**Search over biaxial strain in the (001) plane for the in-plane stress of HfO2 (P4_2/nmc)**

Goal: find the biaxial strain in the (001) plane at which the in-plane stress of HfO2 (P4_2/nmc) reaches 9.7 GPa, within 1.0 GPa. Calculated with CHGNet 0.3.0 in the chgnet package. The available settings are -2, -1, +1 and +2 %. Nothing in between can be run.

First run at −1 %: −5.0 GPa. The result is too low. From physics, more stretching needs more tensile stress. So the search goes to +1 %. It gives 5.3 GPa. By a straight line through the last two points, the target lies at about +1.9 %. The run at +2 %, the closest setting available, gives 10.0 GPa. This meets the target of 9.7 GPa. Done after three runs.